# The biaxial strain in the (001) plane at which HfSiO4 (Cmmm) reaches a chosen maximum zone-centre phonon frequency without LO shift

Using PBE in VASP, we calculate the maximum zone-centre phonon frequency without LO shift of HfSiO4 (Cmmm) at several values of the biaxial strain in the (001) plane until it reaches 806.3 cm⁻¹, within 4.0 cm⁻¹. Here the available settings are -1.2, 0, +1.2 and +2.4 %, and results exist for no others.

Starting at +2.4 %, the result is 784.3 cm⁻¹. We started at one end of the available settings, and the value there is too low. Only the settings on the opposite side can help, so the next run uses 0 % and yields 831.7 cm⁻¹. A linear estimate based on the last two runs gives about +1.3 %. The nearest possible setting, +1.2 %, yields 807.3 cm⁻¹. Since this lies within the tolerance of the target value, we stop here, having made three runs in total.